# Selection of films that contain strontium by ionisation energy

Starting from 9 films that contain strontium, candidates were calculated one by one with HSE06@PBE in GPAW to find one with an ionisation energy of 4.0 eV, within 0.1 eV. Relaxed structures were taken from prior PBEsol calculations.

For each candidate, the band gap from earlier calculations is given here.

```
candidate       crystal structure                     film  band gap (eV)
SrSiN2(010)                P2_1/c                    3.6 Å            2.6
SrTe(110)               rock salt                    7.0 Å            1.7
BaSrO4(100)                Pmn2_1                    7.6 Å            3.9
Sr4As2O(100)               I4/mmm                    9.6 Å            1.0
SrLaGaO4(100)                I4mm                    9.6 Å            4.1
BaSrSnO4(001)                   –  13 Å, Sr at the surface            4.2
SrF2(111)                fluorite                   10.0 Å            8.4
SrSnO2(010)                P2_1/m                    6.6 Å            3.0
Sr2MgH6(10-10)                  –    9 Å, H at the surface            2.4
```

The choice of the next candidate was guided by earlier results for films that contain strontium: in these, a larger band gap was mostly found together with a higher ionisation energy.

The search started from SrSnO2(010), which gave 4.6 eV. Since the value was too high, Sr2MgH6(10-10) was calculated next, as its band gap of 2.4 eV was smaller. The result was 3.5 eV. The straight line through the two latest results met the target at a band gap of about 2.7 eV, and SrSiN2(010), at 2.6 eV, was the nearest candidate left. It gave 4.0 eV. This crystal met the target of 4.0 eV and was therefore the one sought.